We look for the pressure at which the volume per atom of ScAuGe (P6_3mc) reaches 17.5 Å³ within 0.1 Å³, and answer this with PBEsol calculations in GPAW. Calculations are possible at 0, 2.5, 5 and 10 GPa and at no intermediate or further settings.

At 0 GPa, the first run yields 18.3 Å³. So far the result is too high, and pressure lowers the volume per atom. The search therefore continues with 2.5 GPa and obtains 17.9 Å³.

A straight line through the two latest results crosses the target near 5.0 GPa. We therefore calculate at 5 GPa, the nearest setting, and get 17.5 Å³. This lies within the tolerance of the target, so the search ends.

The following table summarises all of these runs in the sequence in which they are carried out.

```
pressure (GPa),volume per atom (Å³)
0,18.3
2.5,17.9
5,17.5
```